Here we search for the strain along [110] under uniaxial stress that gives Mo (bcc) a uniaxial stress of 1.6 GPa, with a tolerance of 0.3 GPa, by running r2SCAN calculations in the unnamed plane-wave code. Runs are available at -1, -0.5, +0.5 and +1 % and at no other settings.

The first run, at −1 %, gives −3.3 GPa. The result is too low, and more stretching needs more tensile stress. Following that, we choose +0.5 % for the next run and obtain 1.6 GPa. That is within the tolerance, and no further runs are needed.